# Log: volume per atom of BaTiF6 (R-3m) as a function of strain along [11-20] under uniaxial stress

I am searching for the strain along [11-20] under uniaxial stress that brings the volume per atom of BaTiF6 (R-3m) to 15.128 Å³, within 0.010 Å³. Each run is a PET-OMat-S calculation in UPET. Runs are possible at -1.2, 0, +1.2 and +2.4 % and at no other setting.

Starting at 0 %, I get 15.049 Å³. Result is too low. From physics, stretching a crystal usually gives it more volume. Next I ran +2.4 %, and it gave 15.230 Å³. Drawing a straight line through the last two points puts the target near +1.0 %. At +1.2 %, the nearest available, the result is 15.132 Å³. Good enough: the result is within tolerance, and I made three runs in total.